This entry documents a search among 12 crystals of four elements for a maximum zone-centre phonon frequency without LO shift of 529 cm⁻¹ (tolerance 20 cm⁻¹), evaluating candidates individually with SevenNet-l3i5 in SevenNet.

The mean atomic mass, known for all candidates, is given in the table below.

| candidate | structure | mean atomic mass (u) |
|---|---|---|
| La2ZrS2N2 | P-6m2 | 66 |
| InBiSeO2 | I4mm | 87 |
| BaSrHgP2 | Cmc2_1 | 97 |
| CaPb2TeO6 | Fm-3m | 68 |
| Mg2ZrTiO6 | I4mm | 28 |
| Y3GaInN5 | R3m | 52 |
| KSn2BiO6 | Amm2 | 58 |
| MnCoNiPt | Pmm2 | 92 |
| Zr2GaNi8Ag | R3m | 69 |
| Al2CuAgO4 | P-6m2 | 36 |
| Mg3Cd3Cu2O8 | Pmm2 | 42 |
| CaLaScO4 | I4mm | 41 |

For crystals of four elements, earlier results indicate that mean atomic mass and maximum zone-centre phonon frequency without LO shift mostly move in opposite directions. Candidates with a higher mean atomic mass are therefore expected to have a lower maximum zone-centre phonon frequency without LO shift. The search starts with BaSrHgP2, which gives 254 cm⁻¹. This result is too low. A crystal with a lower mean atomic mass is therefore next. This is La2ZrS2N2, with a mean atomic mass of 66 u. It gives 519 cm⁻¹. This value lies within the tolerance, which identifies the crystal sought. The search stops after two runs.